Which of the crystals of space group C2/m has the wanted shear modulus

Which of 16 crystals of space group C2/m has a shear modulus of 17.90 GPa, within 0.80 GPa? The shear modulus is calculated for one candidate at a time with PBE+D3(BJ) in the unnamed code. For each candidate, the mean nearest-neighbour distance is already known from earlier calculations. The values follow.

```
candidate   mean nearest-neighbour distance (Å)
HfSnSeS3                                   2.57
MgCdCl4                                    2.54
GaInSe2                                    2.59
HfPt3Te8                                   2.73
Sb4Te3S3                                   2.77
MgCdH4O4                                   1.22
GeSnF8                                     1.87
LiAsI4                                     2.88
HfPt3S8                                    2.41
HfSn3Se2S6                                 2.59
HfTaSi2O8                                  1.78
HfPt3Se8                                   2.54
As2Se3                                     2.53
InSe                                       2.69
BiSbS3                                     2.71
BiSbSe3                                    2.84
```

For crystals of space group C2/m, earlier results link mean nearest-neighbour distance and shear modulus. A larger mean nearest-neighbour distance usually comes with a lower shear modulus. The next candidate is chosen on this basis.

The search starts with GeSnF8, whose shear modulus is 33.28 GPa. That is too high. The next candidate has a larger mean nearest-neighbour distance. It is LiAsI4, at 2.88 Å, and it gives 10.39 GPa. The result is below the target, so a crystal with a smaller mean nearest-neighbour distance comes next. This is HfPt3S8, with 2.41 Å. Its result is 25.31 GPa. By a straight line through the last two results, the target lies near a mean nearest-neighbour distance of 2.64 Å. InSe comes closest among the rest (2.69 Å) and gives 18.23 GPa. This crystal matches the target. The search ends after four runs.